Candidates: 14 crystals that contain tellurium. Target: an effective hole mass of 4.4 mₑ, within 0.1 mₑ. Method rev-vdW-DF2, code VASP 6.6.1, one candidate per run. Earlier calculations give the minimum direct gap of each candidate:

| candidate | structure | minimum direct gap (eV) |
|---|---|---|
| GeBi2Te3Se | R3m | 0.323 |
| CdPTe3 | R-3 | 0.501 |
| AlSnTe3 | P-31m | 0.567 |
| AlInTeSe | P3m1 | 0.338 |
| ScBiSb2Te6 | R3m | 0.445 |
| TlAgTeO3 | Iba2 | 2.067 |
| BiSbTeSe2 | P2/m | 0.327 |
| Y2GeSb2Te7 | P3m1 | 0.591 |
| W2TeSe2S | Cm | 1.179 |
| Sc3SbTe4Se2 | Pm | 0.547 |
| W2Mo2TeSe7 | Pm | 1.198 |
| Mo2TeSeS2 | P3m1 | 1.202 |
| ScSb3Te2Se4 | Cm | 0.794 |
| Mo4Te5SeS2 | Pm | 0.859 |

In earlier results for crystals that contain tellurium, the effective hole mass is mostly larger when the minimum direct gap is larger. This is used to choose the next candidate.

For Y2GeSb2Te7, the first candidate, the effective hole mass comes out as 0.4 mₑ.

Too low. The next choice is TlAgTeO3, whose minimum direct gap is larger at 2.067 eV. It yields 4.4 mₑ.

This is the crystal that was looked for, after two runs.